Setting the band gap of LiBr (rock salt) by varying the pressure

The question is this. At which pressure does the band gap of LiBr (rock salt) reach 4.95 eV, within 0.01 eV? Calculations with PBEsol in Elk will answer it. Before these calculations, all structures were relaxed with r2SCAN. Calculations are available only at the following settings: 0, 0.5, 1 and 1.5 GPa.

The first setting is 1 GPa. It gives 5.01 eV. The value is too high, but one run gives no direction. A further run at 0.5 GPa is needed. It yields 4.95 eV. This is within the tolerance. No further run is needed.